The target is a volume per atom of 23.308 Å³ for Sc2GaInSe6 (R3), within 0.050 Å³. We calculate with PBEsol in GPAW to locate the biaxial strain in the (0001) plane that gives it. Runs are available at -2, -1, 0, +1 and +2 % and at no other setting.

At 0 %, the first calculation yields 23.541 Å³.

With the value too high, the study turns to the side that the physics favours, because stretching a crystal usually gives it more volume. It runs -1 % and obtains 23.314 Å³. The value is close enough to the target, so the search concludes after two runs.